A value of the share of Zn replaced by Hg is sought for which ZnS (zinc blende) has a Poisson's ratio of 0.334, within 0.004. The Poisson's ratio is calculated with PBEsol using Quantum ESPRESSO. Runs are limited to the following settings: 0, 25, 50, 75 and 100 %.

The first run, at 75 %, gives 0.367. As the result is too high and a single run does not indicate the direction, a second calculation is performed at 100 %, yielding 0.382. From a straight line through the two latest points, the target is expected at about 20 %. A run at 25 %, the nearest possible setting, gives 0.335. With this result inside the tolerance, the search is complete after three runs.